Which of 10 films with (110) faces has an electron affinity of 2.67 eV, within 0.09 eV? We calculated the electron affinity for one candidate at a time with r2SCAN+rVV10 in VASP. The crystal structures had been relaxed beforehand with PBEsol. The table gives the band gap of each candidate, taken from earlier calculations.

```
candidate,crystal structure,film,band gap (eV)
Hg2TeSe(110),Pmc2_1,11.6 Å,0.572
BaTe(110),–,"10 Å, Ba at the surface",1.817
MgO(110),rock salt,8.9 Å,2.558
SiGe(110),zinc blende,"3.9 Å, H-capped",2.416
Cd2SeS(110),P4/mmm,13.8 Å,0.155
InAs(110),–,"9 Å, As at the surface",1.163
Be3Te2Se(110),–,"12 Å, Se at the surface",2.020
BaPbTe2(110),–,"10 Å, Pb at the surface",0.993
PbTe(110),rock salt,13.7 Å,0.954
Sn4PbSe5(110),I4/mmm,12.0 Å,0.605
```

Earlier results for films with (110) faces suggest that the electron affinity is mostly smaller where the band gap is larger, and the search uses this as a guide. The first candidate is Be3Te2Se(110), with an electron affinity of 3.41 eV. Above the target, hence a larger band gap: MgO(110), with 2.558 eV, gives 2.33 eV. The last two results, taken on a straight line, point to a band gap near 2.389 eV. Next is SiGe(110), closest at 2.416 eV. It gives 2.73 eV. This meets the target of 2.67 eV, so it is the crystal in question.